### Search among films that contain platinum for a target maximum atomic spin moment

Among 14 films that contain platinum, the one with a maximum atomic spin moment of 2.04 μB, within 0.09 μB, is sought. The maximum atomic spin moment is calculated with PBE in SIESTA for one candidate at a time. These calculations were performed on structures that had already been relaxed at the PBEsol level.

For each candidate, the density of states near the Fermi level obtained in earlier calculations is shown below.

| candidate | crystal structure | film | DOS within 0.2 eV of the Fermi level (states/eV per atom) |
|---|---|---|---|
| Ni6PdPt(110) | – | 8 Å, Pt at the surface | 1.704 |
| Fe2NiPt(110) | Pmmm | 8.5 Å | 0.827 |
| Ni3PdPt(100) | – | 7 Å, Pt at the surface | 1.690 |
| Ni3PdPt2(100) | – | 8 Å, Pt at the surface | 1.464 |
| CoPt(110) | P4/mmm | 11.3 Å | 1.256 |
| FeCo2Pt(110) | Pmmm | 8.4 Å | 0.949 |
| CrPtTe4(10-10) | P-3m1 | 13.7 Å | 0.484 |
| Ni6Pt(100) | C2/m | 10.0 Å | 1.632 |
| VPt3(111) | Cu3Au type | 8.9 Å | 1.170 |
| CoNiPdPt(110) | P4mm | 5.6 Å | 1.467 |
| MnPtSb2(11-20) | – | 8 Å, Pt at the surface | 0.573 |
| Fe2CoPt(110) | Pmmm | 8.5 Å | 0.847 |
| Fe3Pt3Ge2(111) | – | 8 Å, Pt at the surface | 0.641 |
| Co2PtIr(100) | I-4m2 | 5.5 Å | 1.726 |

Among films that contain platinum, earlier results show that the maximum atomic spin moment is mostly smaller where the density of states near the Fermi level is higher. The candidates are chosen with this in mind.

1. A first calculation is made for Ni3PdPt(100), yielding 0.83 μB.
2. A lower density of states near the Fermi level is sought in the next candidate because the last result lies below the target. This leads to FeCo2Pt(110), with 0.949 states/eV per atom, which gives 2.88 μB.
3. Drawing a straight line through the last two points, the target should sit near a density of states near the Fermi level of 1.253 states/eV per atom. CoPt(110) is nearest among those left, with 1.256 states/eV per atom, and comes out at 2.04 μB.

This crystal is therefore accepted as the one looked for, and the search is concluded.